For SiSn (C2/c), I'm looking for the biaxial strain in the (001) plane that gives a density of 4.415 g/cm³ ± 0.005 g/cm³, using PBE in Quantum ESPRESSO. For this check, the available settings are -1, -0.5, 0, +0.5 and +1 %, so the answer has to come from one of those.

At 0 % the result is 4.441 g/cm³. Stretching a crystal usually lowers its density. Given that the value is too high, +0.5 % is the sensible next setting, and it gives 4.415 g/cm³. That meets the target of 4.415 g/cm³ within the tolerance. The search is finished.